The question was at which share of Ca replaced by Sr the formation energy of CaMg2 (P6_3/mmc) reached −0.1097 eV/atom, within 0.0008 eV/atom. We answered it with MACE-MPA-0 calculations in MACE 0.3.16. The available settings were 0, 25, 50, 75 and 100 %. No others could be used.

At 50 %, the first run gave −0.1076 eV/atom. The value lay above the target. One run could not tell us which way to move. At 100 %, we got −0.0999 eV/atom. We drew a straight line through the last two results. It hit the target near 36 %. We ran the closest setting, 25 %, and got −0.1101 eV/atom. The target was −0.1097 eV/atom, and this result fell within the tolerance. The search ended.